**Search among films that contain germanium for a target ionisation energy**

A crystal with an ionisation energy of 9.6 eV, to within 0.2 eV, is to be found among 12 films that contain germanium. Each candidate is calculated in turn with HSE06@PBE in GPAW. The crystal structures had been relaxed with r2SCAN before these calculations. The band gap of each candidate, known from earlier calculations, is listed in the following table.

| candidate | crystal structure | film | band gap (eV) |
|---|---|---|---|
| GeSnO4(100) | I-4m2 | 5.9 Å | 3.0 |
| HfGeO4(100) | Cmmm | 12.9 Å | 2.9 |
| GeO2(001) | rutile | 5.8 Å | 4.2 |
| Ge2SnO6(001) | C2/c | 10.6 Å | 2.9 |
| Si3Ge2(001) | C2/m | 16.1 Å, H-capped | 1.5 |
| Li2GePbS4(100) | I-42m | 6.5 Å | 2.8 |
| ZrSiGe2O8(010) | Cmmm | 9.6 Å | 3.8 |
| SiGeO4(100) | P2_1 | 13.0 Å | 3.4 |
| SiGe2Sn(110) | I-42d | 8.4 Å, H-capped | 1.7 |
| Al2Ge2O7(001) | C2/c | 9.1 Å | 5.4 |
| Ge2SnTe2Se(11-20) | P3m1 | 8.4 Å | 1.1 |
| Al4GeO8(001) | C2/m | 15.2 Å | 3.9 |

The choice was guided by earlier results for films that contain germanium, in which the ionisation energy is mostly higher where the band gap is larger.

The calculation for the first candidate, Ge2SnTe2Se(11-20), yields 5.1 eV.

A crystal with a larger band gap is required, as the last value is too low. GeO2(001), whose band gap is 4.2 eV, yields 9.5 eV.

The target of 9.6 eV is matched within the tolerance by this crystal, and the search was closed after two runs.